The aim is to find the biaxial strain in the (100) plane at which AlIn3Sb2As2 (C2) has a mean nearest-neighbour distance of 2.587 Å, within 0.001 Å. Each run is a MACE-MPA-0+D3(BJ) calculation in MACE 0.3.16. The choice of setting is restricted to -1.6, -0.8, 0, +0.8 and +1.6 %.

At -1.6 %, the result is 2.573 Å. Value too low. The correction follows from the fact that stretching a crystal usually moves its atoms apart, so -0.8 % is run next and gives 2.578 Å. A linear estimate from the last two runs puts the target near +0.64 %. The next run is at +0.8 %, the closest setting available, and gives 2.587 Å. This is within the tolerance, and the search ends after three runs.

The table lists every run above in the order of execution.

<table>
<tr><th>strain (%)</th><th>mean nearest-neighbour distance (Å)</th></tr>
<tr><td>-1.6</td><td>2.573</td></tr>
<tr><td>-0.8</td><td>2.578</td></tr>
<tr><td>0.8</td><td>2.587</td></tr>
</table>